Among 14 crystals of three elements, a longitudinal speed of sound of 6.7 km/s, within 0.2 km/s, is sought. Each candidate is calculated in turn with PBEsol in Quantum ESPRESSO. Earlier calculations give the volume per atom for each candidate, as follows.

```
candidate         structure  volume per atom (Å³)
LiAg3Br4              Pm-3m                 22.53
Ba3ZnCd2              P-3m1                 34.62
CsNO3                   R3m                 20.51
Li3VO4                I-42m                 10.45
Hg2SeS               P4/mmm                 21.60
Y3PbS4                Pm-3m                 21.62
Al3Sb2As               P3m1                 26.97
Ca3AsBr3              Pm-3m                 28.69
RbK3Br4               Pm-3m                 36.23
ScNO4              I4_1/amd                  9.46
V2MoB6                 R-3m                  8.00
NaCdCl3    cubic perovskite                 27.07
Ba2SrHg3              P-3m1                 32.90
YTlS2                  R-3m                 25.00
```

For crystals of three elements, earlier results link a larger volume per atom to a lower longitudinal speed of sound in most cases. The choice follows this rule.

The search starts with Al3Sb2As, which gives 5.0 km/s. The value falls short of the target, so the next candidate has a smaller volume per atom. CsNO3, at 20.51 Å³, gives 2.5 km/s. Against the rule of thumb, CsNO3 moved the result away from the target. The volume per atom does not decide alone. As the value is too low, I went on to V2MoB6, whose volume per atom of 8.00 Å³ is smaller. The calculation gives 10.0 km/s. The last two results, joined by a straight line, suggest a volume per atom of about 13.50 Å³. The nearest candidate still available is Li3VO4 at 10.45 Å³. It gives 6.6 km/s. This meets the target within the tolerance, so the search ends here with this crystal.